Using LDA in PySCF 2.15.1, we search for the number of layers that gives BN (P6_3/mmc) an ionisation energy of 6.162 eV, within 0.004 eV. The crystal structures had been relaxed with r2SCAN+rVV10 before these calculations. The choice is limited to 1, 2, 3 and 5 layers, because runs were possible only at these settings.

We start at 2 layers, which gives 6.226 eV.

This is too high, and one run does not show which way to go, so a second run is made at 1 layer. It gives 6.162 eV.

This is within the tolerance, so the search ended after two runs.